**Lattice parameter a of Si4Ge2Sn3C5 (Cm) as a function of pressure**

The lattice parameter a of Si4Ge2Sn3C5 (Cm) depends on the pressure. The setting at which it reaches 13.1726 Å, within 0.0200 Å, is located here by calculations with PBE in GPAW 26.7.0. Only the settings 0, 1.5, 3 and 4.5 GPa are accessible to calculation.

Starting at 0 GPa, one obtains 13.5436 Å.
At this stage the result is too high. It is known that pressure usually shortens the lattice parameters, and the search therefore moves to 1.5 GPa, where the value is 13.4128 Å.
Drawing a straight line through the two most recent results, one expects the target at roughly 4.3 GPa. At 4.5 GPa, the nearest setting to this, the value is 13.1864 Å.
The result is thus close enough to the target, and the search is complete after three runs.

A complete list of the runs, arranged in the order in which they were made, is given below.

| pressure (GPa) | a (Å) |
|---|---|
| 0 | 13.5436 |
| 1.5 | 13.4128 |
| 4.5 | 13.1864 |